For ZnCdTe2 (Pmm2), we seek the biaxial strain in the (001) plane at which the volume per atom comes to 33.03 Å³ within 0.02 Å³, using PBE calculations in VASP. Calculations are available only at 0, +0.5, +1 and +1.5 %, so the answer must be chosen from these settings.

The search begins at +0.5 % with a value of 32.90 Å³.

The value so far is too low. Since stretching a crystal usually gives it more volume, the next run uses +1 %, which gives 33.03 Å³.

The result is within the tolerance, which ends the search after two runs.